Using PBEsol in the unnamed plane-wave code, we go through 10 films that contain zinc one by one, looking for an ionisation energy of 5.83 eV within 0.04 eV. From earlier calculations, the band gap is already known for every candidate:

| candidate | crystal structure | film | band gap (eV) |
|---|---|---|---|
| ZnInAsTe(11-20) | R3m | 8.6 Å | 1.077 |
| Zn5Te4Se(11-20) | R3m | 6.4 Å | 1.525 |
| Mg2ZnO3(11-20) | P-3m1 | 6.0 Å | 1.353 |
| Mg2Zn2CdTe5(010) | Imm2 | 6.7 Å | 1.716 |
| Zn2Hg3Te4Se(11-20) | R3m | 8.8 Å | 1.000 |
| ZnO(10-10) | wurtzite | 11.2 Å | 0.875 |
| MgZnSe2(11-20) | – | 8 Å, Se at the surface | 2.263 |
| HgZnTe2(110) | I-42d | 13.4 Å | 0.872 |
| Zn2CdSe2S(11-20) | P3m1 | 4.0 Å | 2.275 |
| MgZnBeP2(11-20) | – | 8 Å, Be at the surface | 1.206 |

Earlier results for films that contain zinc show that those with a larger band gap mostly have a higher ionisation energy, which helps choose where to look next.

We start with Zn2Hg3Te4Se(11-20), which gives an ionisation energy of 5.11 eV.

Below the target. Mg2Zn2CdTe5(010) has a larger band gap, 1.716 eV, and gives 5.37 eV.

That is too low, so a crystal with a larger band gap is next: Zn2CdSe2S(11-20), whose band gap is 2.275 eV. It gives 5.85 eV.

With that, the crystal we were after is found, after three runs.